## The band gap of C (P6_3/mmc) as we varied the thickness of a hydrogen-capped film with (10-10) faces

We wanted to find the thickness of a hydrogen-capped film with (10-10) faces at which C (P6_3/mmc) had a band gap of 2.937 eV, give or take 0.020 eV. For that we ran vdW-DF in SIESTA. We did not relax the structures in these runs. That had been done beforehand with PBE. Only the settings 4.4, 8.7, 13.1 and 17.4 Å are admissible for the calculations.

To begin with we ran at 4.4 Å, and the result was 3.322 eV. That first run, at the outermost setting, gave a value that was too high. Nothing lay past it, so we went the other way to 8.7 Å, and the result was 3.060 eV. That step went the right way but not far enough, so we went further, to 13.1 Å. It gave 2.925 eV. That was within the tolerance, so we stopped there.

The runs we described are gathered here in the order in which we carried them out.

| thickness (Å) | band gap (eV) |
|---|---|
| 4.4 | 3.322 |
| 8.7 | 3.060 |
| 13.1 | 2.925 |